Target: a density of 14.48 g/cm³ for IrRu5 (R32), to within 0.01 g/cm³. Variable: strain along [11-20] under uniaxial stress. Calculations: vdW-DF-C09, SIESTA. Calculations are available only at -3, -2, -1 and 0 %.

Starting at -1 %, the value obtained is 14.34 g/cm³. It is known that stretching a crystal usually lowers its density. As the value so far is too low, the search continued with -2 %. The result was 14.41 g/cm³. By a linear estimate from the two latest runs, the target lies at about -3.0 %. The run is made at -3 %, the nearest possible setting, and gives 14.48 g/cm³. This satisfies the tolerance for the target value 14.48 g/cm³, and the search ends after three runs.